We looked for a crystal among 10 crystals of four elements whose mean nearest-neighbour distance is 2.4496 Å, with a tolerance of 0.0300 Å. Each candidate was calculated in turn with LDA in the unnamed code.

The table below lists the mean atomic mass of each candidate, which we already know.

| candidate | mean atomic mass (u) |
|---|---|
| TiPtSe2S2 (P2/m) | 78 |
| MgZnIn4O8 (F-43m) | 48 |
| BaTi2SnO7 (Imma) | 42 |
| PbBiClO2 (Cmcm) | 97 |
| LiLaSO (P4/nmm) | 48 |
| HfTiV2O8 (Imm2) | 38 |
| Fe2CoNi5Pt4 (Pmm2) | 104 |
| HfTiNbN3 (P3m1) | 60 |
| WSiGe2O8 (C2/m) | 40 |
| Be2Cd2HgTe5 (R3m) | 108 |

Earlier results for crystals of four elements show that those with a higher mean atomic mass mostly have a larger mean nearest-neighbour distance. We used this to guide which candidate to try. First we calculated LiLaSO: 2.3649 Å. The value is below the target, so we picked HfTiNbN3, which has a higher mean atomic mass (60 u). Its result is 2.1505 Å. The result for HfTiNbN3 is further from the target than before, which the rule of thumb did not predict. The mean atomic mass is only part of the story, and the search goes on. We fell short. So we pick TiPtSe2S2, which has a higher mean atomic mass of 78 u. The result is 2.4315 Å. That is close enough, so this is the one.